Tuning the density of Y2ScAsN4 (Pmm2) by pressure

The question is at which pressure the density of Y2ScAsN4 (Pmm2) reaches 4.819 g/cm³, within 0.030 g/cm³. Calculations with PBE in CP2K answer it. The permitted settings are 0, 2, 4 and 8 GPa. Runs at other settings are not possible.

At 0 GPa the result is 4.685 g/cm³. The value so far is too low. It is known that pressure raises the density. The next setting is chosen on the side this points to. That setting is 4 GPa. It gives 4.824 g/cm³.

This value counts as a match for the target of 4.819 g/cm³. The search ends here. By interpolation, the value of 4.819 g/cm³ lies at about 3.86 GPa.